The question is at which pressure the lattice parameter b of TaVO5 (P2_1/m) reaches 3.6975 Å, within 0.0020 Å. Calculations with PBEsol in VASP 6.6.1 answer it. Each run must use one of the settings 0, 1.5, 3, 4.5 and 6 GPa.

The first run, at 6 GPa, gives 3.6794 Å.

The result up to now is too low. The relevant fact is that pressure usually shortens the lattice parameters. This points toward 3 GPa. At 3 GPa the value is 3.6985 Å.

This lies within the tolerance, and the search ends.

Interpolation between the runs puts exactly 3.6975 Å at about 3.16 GPa.